Among 11 crystals that contain sodium, which one comes to a formation energy of -1.811 eV/atom, within 0.070 eV/atom? To find out, PBEsol calculations are run in ABINIT 10.8.3, one crystal at a time. For each candidate, the volume per atom is already available from earlier work. The table lists them.

```
candidate          volume per atom (Å³)
Na2CuAuO4 (Amm2)                  14.12
NaMg2 (Cmcm)                      25.60
NaNbO3 (R3m)                      12.36
Na3AuO (Pm-3m)                    18.78
Na2TeO4 (Cmcm)                    15.57
NaLiO (Pnma)                       9.90
Rb3NaLi4O4 (Pm)                   15.72
NaAlO2 (P4_12_12)                 12.55
Na2GeO3 (Cmc2_1)                  13.89
NaNbO3 (P4mm)                     12.36
Na3LiAl4O8 (C2)                   12.11
```

The choice is guided by a trend seen earlier for crystals that contain sodium. Those with a larger volume per atom mostly show a higher formation energy.

The search begins with Na3AuO, whose formation energy is -0.762 eV/atom. Above the target. Next is Na2GeO3, with a volume per atom of 13.89 Å³, which is smaller. The calculation gives -1.816 eV/atom. So this crystal meets the target -1.811 eV/atom, and no further candidates need to be checked.